**Reaching a chosen density in TiNiSi2 (P4/mmm) by adjusting biaxial strain in the (001) plane**

Our aim is to tune the biaxial strain in the (001) plane until the density of TiNiSi2 (P4/mmm) equals 5.645 g/cm³ within 0.020 g/cm³, with every step computed using PBEsol in VASP. In answering it, we can draw only on calculations at -3, -1.5, 0, +1.5 and +3 %, the settings at which runs are possible.

A first calculation at 0 % returns 5.434 g/cm³.

The result up to this point is too low. It is known that stretching a crystal usually lowers its density, so the setting has to be shifted accordingly, and with -1.5 % the calculation gives 5.531 g/cm³.

A straight line through the last two runs reaches the target at about -3.3 %. The nearest available setting is -3 %, and there the result is 5.636 g/cm³.

This meets the target of 5.645 g/cm³ within the tolerance, and so the search is finished.